Target: a minimum direct gap of 0.756 eV, within 0.060 eV. Candidates: 9 crystals that contain cadmium. Method: r2SCAN+rVV10 in VASP, one calculation at a time. Before these calculations, the structures were relaxed with PBEsol.

The mean atomic mass of each candidate is already known:

```
candidate         mean atomic mass (u)
Ga2CdO4 (R3m)                     45.1
Mg2Cd3O5 (Imm2)                   46.6
SrCd2As2 (P-3m1)                  92.5
MgCd3Te4 (Cm)                    109.0
CdTe (P3_121)                    120.0
Cd2SiGeN4 (P2_1)                  47.7
Zn2CdO3 (Cm)                      48.5
SrCd2Sb2 (P-3m1)                 111.2
SrCd2P2 (P-3m1)                   74.9
```

In crystals that contain cadmium, the minimum direct gap is mostly smaller where the mean atomic mass is higher. Earlier results show this, and we use it to choose.

The search begins with Mg2Cd3O5, whose minimum direct gap is 1.052 eV.

Since the result is too high, the next candidate has a higher mean atomic mass. This is Cd2SiGeN4, with 47.7 u. Its result: 2.126 eV.

For Cd2SiGeN4 the value went the wrong way. The rule of thumb failed here. The mean atomic mass is not the only factor. The search continues. Since the result is too high, the next candidate has a higher mean atomic mass. This is SrCd2Sb2, with 111.2 u. Its result: 0.420 eV.

By a linear estimate the target lies at a mean atomic mass near 98.7 u. Among those left, SrCd2As2 is closest (92.5 u). Its result: 0.737 eV.

This crystal matches the target 0.756 eV. The search stops after four runs.